### The biaxial strain in the (010) plane at which BaZrS3 (Pnma) reaches a target band gap

This section searches for the biaxial strain in the (010) plane that brings the band gap of BaZrS3 (Pnma) to 0.662 eV, within 0.010 eV. All runs use PBEsol in VASP. For this question, the available settings are -3, -1.5, 0, +1.5 and +3 %, and we cannot compute any values in between.

The first run, at 0 %, gives 0.912 eV. The value lies above the target. Since a single run does not tell us the direction, we try -1.5 % next and obtain 0.823 eV. We fit a straight line to the last two runs and find the target at roughly -4.2 %. Running at -3 %, the nearest available setting, gives 0.666 eV. This meets the target of 0.662 eV within the tolerance, and the search finishes after three runs.